The search here runs through 13 films with (001) faces, looking for a surface energy of 0.476 J/m² within 0.100 J/m². Each candidate is calculated in turn with PET-MAD-S 1.6, using UPET.

The table below lists the mean nearest-neighbour distance of each candidate, taken from earlier calculations.

| candidate | crystal structure | film | mean nearest-neighbour distance (Å) |
|---|---|---|---|
| Al2CuAu(001) | P2_1/m | 6.3 Å | 2.4646 |
| OsSi(001) | P2_13 | 4.8 Å | 2.4023 |
| ScBi(001) | rock salt | 14.9 Å | 2.9646 |
| YVO4(001) | I4_1/a | 8.5 Å | 1.8117 |
| TaNb2C3(001) | Immm | 4.8 Å | 2.1777 |
| SnS2(001) | Fd-3m | 10.4 Å | 2.5246 |
| AlPt(001) | P2_13 | 9.8 Å | 2.5460 |
| KSbSe2(001) | P2/c | 18.8 Å | 2.7432 |
| Ca3In2As4(001) | Pnnm | 6.5 Å | 2.7433 |
| IrO2(001) | rutile | 7.9 Å | 1.9244 |
| NbAl12(001) | Im-3 | 7.6 Å | 2.7149 |
| WMo2Si6(001) | C222 | 13.2 Å | 2.5184 |
| HfTi4N5(001) | Immm | 22.7 Å | 2.0926 |

Earlier results for films with (001) faces show that those with a larger mean nearest-neighbour distance mostly have a lower surface energy, which helps guide the choice. First up is NbAl12(001), with a result of 1.179 J/m². Above the target, then. Next in line is ScBi(001), chosen for its larger mean nearest-neighbour distance of 2.9646 Å, and it gives 0.531 J/m². Finally, ScBi(001) hits the mark with 0.531 J/m², and no further runs are needed.